The goal is a band gap of 0.5 eV, within 0.1 eV. The candidates are 11 sheets that contain platinum. We compute them one by one using PBE+D3(BJ) in VASP.

Here is the mean nearest-neighbour distance of each candidate. We know these from earlier calculations.

```json
[
  {"candidate": "PtSnTeSeS2", "form": "2 layers", "mean nearest-neighbour distance (Å)": 2.54},
  {"candidate": "NiPtO4", "form": "single layer", "mean nearest-neighbour distance (Å)": 1.93},
  {"candidate": "PtS2", "form": "turned 180°, S over a deeper S", "mean nearest-neighbour distance (Å)": 2.39},
  {"candidate": "PtSn2Se5S", "form": "2 layers", "mean nearest-neighbour distance (Å)": 2.51},
  {"candidate": "Pt3SnS8", "form": "2 layers", "mean nearest-neighbour distance (Å)": 2.41},
  {"candidate": "HfPt2Se5S", "form": "single layer", "mean nearest-neighbour distance (Å)": 2.51},
  {"candidate": "PtPBr", "form": "3 layers", "mean nearest-neighbour distance (Å)": 2.48},
  {"candidate": "Pt2Te2SeS", "form": "2 layers", "mean nearest-neighbour distance (Å)": 2.58},
  {"candidate": "Pt2Sn2SeS7", "form": "single layer", "mean nearest-neighbour distance (Å)": 2.46},
  {"candidate": "Pt2TeSe2S", "form": "3 layers", "mean nearest-neighbour distance (Å)": 2.53},
  {"candidate": "PtSiTeSe2S", "form": "single layer", "mean nearest-neighbour distance (Å)": 2.43}
]
```

Earlier results for sheets that contain platinum show a trend. Those with a larger mean nearest-neighbour distance mostly have a smaller band gap. We use this to guide the choice.

We start with Pt2Te2SeS. The result is 0.0 eV.

The result is too low, so the next mean nearest-neighbour distance should be smaller. Pt3SnS8 has 2.41 Å. It gives 0.9 eV.

A linear estimate from the last two points says the mean nearest-neighbour distance should be about 2.49 Å. The closest remaining candidate is PtPBr, with 2.48 Å. Its result is 0.6 eV.

This is close enough to 0.5 eV. So this crystal is the one we wanted.